The question considered is which thickness of a film with (11-20) faces brings the minimum direct gap of ScAlGaN3 (P3m1) to 0.87 eV, with a tolerance of 0.01 eV. It is answered by PBE calculations in Quantum ESPRESSO. The search is restricted to the computed settings, namely 4.6, 6.1, 7.6 and 9.2 Å.

Starting at 6.1 Å, the value obtained is 0.84 eV.

The result lies below the target. To establish the direction, a second calculation is performed at 7.6 Å, which yields 0.87 eV. As the result falls within the tolerance, the search is complete.